## Finding a crystal with a given volume per atom among crystals of space group I4/mmm that contain oxygen

Which crystal has a volume per atom of 29.74 Å³, within 0.80 Å³? There are 12 crystals of space group I4/mmm that contain oxygen to choose from. We calculate the volume per atom for one at a time, with PBE in VASP 6.6.1.

The mean atomic mass is known in advance for each crystal. Here are the values.

```
candidate  mean atomic mass (u)
Sr2TlO2                      82
Lu2Si2O                      84
MgZr2O3                      42
La2Y2O                       94
La4O                        114
Cd2TeO                       92
Mg2Te3O                      75
NaAl2O3                      21
K2Nb2O                       56
Cd4O3                        71
MnO3                         26
In2O                         82
```

To choose, we look at earlier results for crystals of space group I4/mmm that contain oxygen. There, a larger volume per atom mostly goes with a higher mean atomic mass.

The search begins with MgZr2O3, which gives 15.41 Å³.

Too low. We move to a higher mean atomic mass and choose Lu2Si2O (84 u). This gives 16.99 Å³.

The value is below the target. The next candidate should have a higher mean atomic mass. We take La4O, whose mean atomic mass is 114 u. The result is 33.91 Å³.

The result lies above the target. So we turn to La2Y2O, which has a lower mean atomic mass of 94 u. Its value is 30.22 Å³.

This is the crystal sought. We found it after four runs.